For 17 crystals that contain niobium, the volume per atom is calculated successively with r2SCAN in VASP 6.6.1 until one is found with a value of 15.3 Å³, within 0.3 Å³. The mean atomic mass of each candidate is already known and is listed in the following table.

```
candidate   structure  mean atomic mass (u)
TaNb7C4N4          C2                  58.5
HfNb2VN4         Pmm2                  58.9
Nb2SiN         P4/mmm                  57.0
TaNb3C4          R-3m                  63.5
Ta2NbW3C5          P1                  96.9
Nb8Ni2SiSn       P422                  84.0
Nb2VCN2          P3m1                  46.1
TaNbAl2O8          P2                  38.0
ZrNb3N4          C2/m                  53.2
NbPb2BiO6      P4/mmm                  81.2
TiTaNb2Ru8        R3m                 101.9
Li2TaNbO6        Pmm2                  38.4
NbVCN             R3m                  42.5
NbVSi3C5         P3m1                  28.8
Ta3NbS10         Pmm2                  68.3
TiNbW2O8         Pmmm                  53.0
TiNbC             R3m                  50.9
```

In crystals that contain niobium, a higher mean atomic mass has usually been associated with a larger volume per atom. This observation, limited to crystals that contain niobium, guides the order in which candidates are examined.

1. The first candidate is TaNb3C4, and its volume per atom comes out at 11.2 Å³.
2. The value lies below the target. The next candidate is therefore Nb8Ni2SiSn, with a higher mean atomic mass of 84.0 u, and its calculation yields 16.8 Å³.
3. A straight line through the last two results places the target at a mean atomic mass of about 78.5 u. Among the remaining candidates, NbPb2BiO6 comes nearest, with 81.2 u, and gives 15.2 Å³.

The value lies within the tolerance of the target, and the crystal sought has been identified after three runs.